Question: what strain along [1-100] under uniaxial stress gives YScO3 (P3m1) a mean nearest-neighbour distance of 2.1390 Å, within 0.0010 Å? Runs at several settings with PBEsol in Quantum ESPRESSO 7.5 answer it. The available settings are -3, -2, -1 and 0 %. Runs at other values are not possible.

A first calculation at 0 % gives 2.1491 Å. So far the result is too high. From physics we know that stretching a crystal usually moves its atoms apart. Following that, the next run is at −2 %, which gives 2.1363 Å. The runs at −2 % and 0 % lie on either side of the target. We choose −1 % between them and obtain 2.1437 Å. No available setting meets the tolerance. The target 2.1390 Å falls between the results of the neighbouring settings −2 % and −1 %. Of these, −2 % comes closest, at 2.1363 Å. Drawing a straight line between the two results, the target would be reached at about −1.6 %.